Using PET-OMat-S in UPET, we calculate the density of 12 crystals that contain selenium one at a time until one reaches 4.460 g/cm³, within 0.080 g/cm³.

For each candidate, the mean atomic mass is known in advance, as the following table shows.

```
candidate	structure	mean atomic mass (u)
Cd2TeSe	P6_3mc	107.8
Zn3SeS2	P3m1	56.5
Cu3AsSe4	P-43m	72.7
CdHgTeSe	P222_1	129.9
AlIn3Ag4Se8	C2	89.7
SrSe	rock salt	83.3
Cu2HgSiSe4	I-4	84.0
Sn5Te3Se2	R-3m	113.4
Bi2TeSe	R-3m	156.1
ZnBiAsSe	R3m	107.1
Zn4BeSe5	I-4m2	66.5
Zn6Cd2Se3S5	P3m1	63.4
```

For crystals that contain selenium, earlier results indicate that the mean atomic mass and the density mostly rise together, with a higher mean atomic mass going with a higher density. We let this guide the search. Cu3AsSe4 is calculated first, and its density is 5.458 g/cm³. The value is too high. A lower mean atomic mass should help, so we take Zn3SeS2, whose mean atomic mass is 56.5 u, and obtain 4.406 g/cm³. We have therefore found the crystal in question and can stop here.